### Finding the biaxial strain in the (001) plane that gives SiSn (Pmma) a chosen volume per atom

Using GFN1-xTB in tblite 0.8.0, we look for the biaxial strain in the (001) plane at which SiSn (Pmma) has a volume per atom of 27.08 Å³, give or take 0.03 Å³. The available settings are 0, +1.2, +2.4 and +3.6 %. Calculations at any other setting cannot be requested.

A first run at 0 % yields 26.87 Å³. The next run uses +1.2 %. It was chosen because the value so far is too low and because stretching a crystal usually gives it more volume. The result is 27.10 Å³.

With that, the target is reached within the tolerance and the workflow stops. From interpolation between the runs, the setting for exactly 27.08 Å³ is about +1.10 %.